**A target volume per atom among crystals of space group P4/mmm that contain oxygen**

We search 15 crystals of space group P4/mmm that contain oxygen for a volume per atom of 12.77 Å³, within 0.10 Å³, calculating one candidate after another with PET-OMat-S as implemented in UPET. Each candidate's mean atomic mass is known in advance, as the following table shows.

```
candidate,mean atomic mass (u)
Ba2HfMnO6,60.41
TiMnPb2O6,61.32
Ba3ZrSn2O9,58.98
Ba2TiTaO6,59.95
K2TiMoO6,31.80
Ca2TiCrO6,27.60
K2NbVO6,31.80
SrCaCu2O4,39.85
Ba2VSbO6,54.34
Nd2VZnO6,50.08
TiH2O,16.47
Sr2TiTaO6,50.01
Mo2GeSnO8,42.60
ZrTiPb2O6,64.95
Ba2MnNiO6,48.43
```

Among crystals of space group P4/mmm that contain oxygen, earlier results indicate that the mean atomic mass and the volume per atom tend to rise together. This is used to guide the choice. The first candidate is ZrTiPb2O6, with a volume per atom of 13.58 Å³. With the result above the target, we try Ba2VSbO6, whose mean atomic mass of 54.34 u is lower. Its result is 14.05 Å³. This moves away from the target despite the rule of thumb, a reminder that the mean atomic mass is only a rough guide. We continue with Ba2VSbO6 set aside. Since the result is above the target, the next candidate should have a lower mean atomic mass. We pick SrCaCu2O4 (39.85 u), which gives 12.77 Å³. So this crystal is the one sought, found in three runs.